Here we search for a formation energy of -1.738 eV/atom, within 0.040 eV/atom, among 14 crystals that contain gallium. Candidates are calculated one at a time with PET-MAD-S 1.6+D3(BJ) in UPET. The table below lists the mean nearest-neighbour distance for each candidate, taken from earlier calculations.

| candidate | mean nearest-neighbour distance (Å) |
|---|---|
| Li2GaInS4 (I-42m) | 2.3323 |
| Ga5InN6 (R3) | 1.9563 |
| GaInHgTe4 (Aem2) | 2.6941 |
| Sc2GaIn3N6 (Cm) | 2.2034 |
| GaH4NF4 (I4/mcm) | 1.4453 |
| Ga2In2Sb2AsP (P1) | 2.4999 |
| Al3GaSb4 (R3m) | 2.6556 |
| Ga7InP8 (P3m1) | 2.3622 |
| Ga2TeSe (P6_3mc) | 2.4980 |
| YAl2Ga4InN8 (Pm) | 1.9382 |
| Ga2InAs3 (P3m1) | 2.4830 |
| AlGa2In3Se3S3 (Cm) | 2.4795 |
| GaSb (wurtzite) | 2.6422 |
| Ga4TeSeS2 (P3m1) | 2.4306 |

Earlier results for crystals that contain gallium show that those with a larger mean nearest-neighbour distance mostly have a higher formation energy. We use this to guide the choice. First we calculate Ga5InN6 and obtain -0.608 eV/atom. Since we are above the target, we move to a smaller mean nearest-neighbour distance and try GaH4NF4, with a mean nearest-neighbour distance of 1.4453 Å. This gives -1.747 eV/atom. The result is within the tolerance, and this crystal is the one the search was after.